Using PBE in Quantum ESPRESSO 7.5, we will search for the biaxial strain in the (11-20) plane at which the mean nearest-neighbour distance of Ti2SiN (R-3m) comes to 2.252 Å, allowing a deviation of 0.001 Å. Keep in mind that runs can only be done at the following settings: 0, +0.75, +1.5 and +2.25 %.

Starting at 0 %, the result is 2.240 Å.

So far the value is too low. Since stretching a crystal usually moves its atoms apart, the next setting should lie on the side this points to, so we try +0.75 %. It gives 2.244 Å.

From the last two runs, a linear estimate puts the target at roughly +2.25 %. We take +2.25 %, the nearest available setting, and obtain 2.252 Å.

At +2.25 % the result of 2.252 Å meets the target, and the search ends after three runs.